The aim was to find the strain along [111] under uniaxial stress at which NbCo4Mo (F-43m) attained a mean nearest-neighbour distance of 2.4721 Å within 0.0010 Å. Calculations were performed with MACE-MPA-0 in MACE. Only the settings 0, +1, +2 and +3 % were available for the calculations.

The starting point was 0 %, with a result of 2.4891 Å. With the first result too high at an end of the available range, all remaining candidates lay on a single side. +1 % was tried next and gave 2.4797 Å.

Drawing a straight line through the last two points gave an estimate of about +1.8 %. The nearest available setting was +2 %, which gave 2.4716 Å. This value fell within the tolerance, so the search was concluded after three runs.

For reference, the complete set of runs is tabulated below in the order of execution.

| strain (%) | mean nearest-neighbour distance (Å) |
|---|---|
| 0 | 2.4891 |
| 1 | 2.4797 |
| 2 | 2.4716 |